Finding the pressure that gives GaIn3P4 (Pmmm) a chosen density

This search uses PET-OMAD-S in UPET to find the pressure at which GaIn3P4 (Pmmm) reaches a density of 6.001 g/cm³ within 0.020 g/cm³. Runs were not possible at arbitrary settings. We could use 0, 1.5, 3 and 4.5 GPa and no others.

The first run, at 1.5 GPa, gives 5.731 g/cm³. The result so far is too low. Since pressure raises the density, the next setting should lie on the side that corrects this, so we ran 4.5 GPa, which gave 5.990 g/cm³. This meets the target within the tolerance, and the search stops here. All together, two runs were made.